**Finding a crystal with a chosen maximum zone-centre phonon frequency without LO shift among crystals that contain copper**

Which of 12 crystals that contain copper has a maximum zone-centre phonon frequency without LO shift of 277.3 cm⁻¹, within 4.0 cm⁻¹? To answer this, candidates are calculated one after another with PET-OMat-S in UPET.

The volume per atom of each candidate is known from earlier calculations and is listed in the table below.

```
candidate       structure  volume per atom (Å³)
InCuAu2            I4/mmm                  17.4
AlCuAgPt             Pmmm                  14.7
CoCuAgPt             Pmmm                  14.2
GaCu3Ag3Sb            R3m                  16.7
Co7Cu3               Amm2                  11.1
Al2Cu        antifluorite                  16.0
In3Cu2Au2Sn          Pmm2                  20.3
Cu2AuSn            P4/mmm                  16.2
Cu5AuCl6               R3                  20.6
Fe2Co3Cu3           P-4m2                  11.4
Ca2CuGe              Amm2                  25.0
CsCu2Br3             Cmcm                  30.7
```

For crystals that contain copper, earlier results show that a larger volume per atom mostly goes with a lower maximum zone-centre phonon frequency without LO shift, and the choice of candidates followed this trend.

For the first candidate, Cu2AuSn, the result is 169.3 cm⁻¹. The result is below the target, so we choose a crystal with a smaller volume per atom, namely Fe2Co3Cu3 (11.4 Å³). It gives 269.6 cm⁻¹. Too low, so a crystal with a smaller volume per atom is tried: Co7Cu3, at 11.1 Å³, which gives 279.4 cm⁻¹. This crystal meets the target within the tolerance, which ended the search after three runs.